We have been working through 9 films that contain oxygen to find one with a net spin moment per atom of 0.58 μB, within 0.04 μB, by calculating the net spin moment per atom of each candidate in turn with PBEsol in SIESTA. The table below lists the density of states near the Fermi level of the candidates, taken from calculations carried out earlier.

| candidate | crystal structure | film | DOS within 0.2 eV of the Fermi level (states/eV per atom) |
|---|---|---|---|
| CrFeNiO3(001) | – | 13 Å, Cr at the surface | 0.8 |
| CdCoO2(10-10) | R-3m | 5.3 Å | 0.7 |
| CoPdO2(11-20) | R-3m | 7.0 Å | 0.6 |
| TiAlO3(11-20) | R3c | 9.9 Å | 0.4 |
| BaFe2S2O(100) | Pmmn | 7.7 Å | 0.5 |
| NaCoO2(010) | Pmmn | 6.5 Å | 0.7 |
| VGeO4(010) | Cmmm | 6.4 Å | 0.2 |
| SrNiO2(001) | Cmcm | 3.7 Å | 0.8 |
| Hf2V2SeO7(010) | – | 13 Å, Se at the surface | 0.6 |

Since earlier work on films that contain oxygen found that a higher density of states near the Fermi level usually accompanies a larger net spin moment per atom, the candidates were chosen with this in mind. A first calculation, for Hf2V2SeO7(010), yielded a net spin moment per atom of 0.18 μB. Since the value lay below the target, the next candidate was CrFeNiO3(001), which has a higher density of states near the Fermi level of 0.8 states/eV per atom, and its calculation returned 1.54 μB. That was higher than wanted, so the search continued with CdCoO2(10-10), which has a lower density of states near the Fermi level at 0.7 states/eV per atom. Its result was 0.61 μB. The search therefore stopped with this crystal as the one being looked for.